### Search among crystals of space group Fm-3m for a target elastic constant C11

For 10 crystals of space group Fm-3m, the question is which one has an elastic constant C11 of 174.8 GPa within 7.0 GPa. Runs use PET-OMat-S with UPET, one crystal at a time.

For each candidate, the mean nearest-neighbour distance is known from earlier calculations:

```
candidate  mean nearest-neighbour distance (Å)
Ni6Cu2C                                   2.02
AgMo3                                     2.76
GaCu7                                     2.58
Ba2HgTeO6                                 2.21
Ba2MnTeO6                                 2.19
InAg6Sn                                   3.01
AuPt7                                     2.82
InCu6Sn                                   2.73
Ca6SnBiN2                                 2.66
InAu6Sn                                   3.01
```

Among crystals of space group Fm-3m, a larger mean nearest-neighbour distance has mostly gone with a lower elastic constant C11 in earlier results. The choice of the next candidate relies on this, within crystals of space group Fm-3m only. Starting with InAu6Sn, the calculated elastic constant C11 is 99.4 GPa. Too low: the search moves to a smaller mean nearest-neighbour distance, choosing Ca6SnBiN2 (2.66 Å). The result is 104.8 GPa. Below target, so a smaller mean nearest-neighbour distance is needed. Ba2MnTeO6, at 2.19 Å, gives 171.2 GPa. This crystal is the one sought, and the search ends after three runs.